We look for the biaxial strain in the (111) plane that brings the mean nearest-neighbour distance of Cr3Si (Pm-3n) to 2.3114 Å, to within 0.0020 Å, calculating with LAK in VASP. Only the settings -3.6, -2.4, -1.2 and 0 % were available for the calculations.

The search begins at 0 %, with a result of 2.3260 Å.

The value so far is too high. Since stretching a crystal usually moves its atoms apart, the next setting should lie on the side that corrects this, so we try -1.2 %, which gives 2.3108 Å.

With this result inside the tolerance, we can stop the search.

To hit 2.3114 Å exactly, interpolation between the runs suggests about -1.15 %.